The Fermi velocity of SiGeSn2 (P3m1) should come to 4.544 ×10⁵ m/s, within 0.030 ×10⁵ m/s. I search over the strain along [0001] under uniaxial stress, with PBE in VASP. The available settings are 0, +1, +2 and +3 %, and nothing in between.

First run, at 0 %: 4.143 ×10⁵ m/s. Since the first run sat at an extreme setting and gave too low a value, only one direction is left to search. The next run used +1 %. It gave 4.323 ×10⁵ m/s. A linear estimate gives about +2.2 %. I take +2 %, the nearest setting, and get 4.545 ×10⁵ m/s. That meets the target of 4.544 ×10⁵ m/s, and I end the search.